We looked for the pressure that brings the lattice parameter c of Ti2AlCu (Pmmm) to 10.69 Å (tolerance 0.02 Å), calculating with PET-MAD-S 1.6 in UPET. Calculations can only be run at the following settings: 0, 4, 8, 12 and 16 GPa.

Starting at 0 GPa, we obtain 10.93 Å.
Because pressure usually shortens the lattice parameters, a result that is too high calls for a move towards 4 GPa. That run gives 10.79 Å.
Linearly, the target should lie near 6.9 GPa. The closest setting available is 8 GPa, and it gives 10.68 Å.
Close enough to 10.69 Å, so the search is complete.

The full sequence of runs is set out below in the order in which they were made.

```
pressure (GPa),c (Å)
0,10.93
4,10.79
8,10.68
```